Here 11 crystals that contain magnesium are screened for a formation energy of -2.32 eV/atom, within 0.10 eV/atom. The formation energy of each candidate is computed separately with PBEsol in GPAW.

The mean atomic mass of each candidate is already known and listed below.

\begin{tabular}{lrr}
\hline
candidate & structure & mean atomic mass (u) \\
\hline
Mg3Zn3Cd2O8 & Cm & 39 \\
MgZn2 & P6\_3/mmc & 52 \\
MgHg2PbS4 & P3m1 & 95 \\
Mg3Cu5SeS7 & P3m1 & 43 \\
MgZr2O5 & Cmcm & 36 \\
MgCuAgSiSe4 & I-4 & 67 \\
Mg5CdO6 & R3 & 27 \\
Mg4CI4 & I4/mmm & 69 \\
Mg3HgSeS3 & Pm & 56 \\
SrMg2Bi2 & P-3m1 & 111 \\
MgHfTa2O8 & P2 & 58 \\
\hline
\end{tabular}

Within crystals that contain magnesium, earlier results show a trend. Those whose mean atomic mass is higher mostly have a formation energy that is higher. This trend guides which candidate is taken next. Mg4CI4 is calculated first. The result is -0.42 eV/atom. Since the result lies above the target, a crystal with a lower mean atomic mass is taken next: Mg5CdO6, at 27 u, which gives -2.37 eV/atom. With this result, the target of -2.32 eV/atom is met within the tolerance. The crystal sought has thus been found.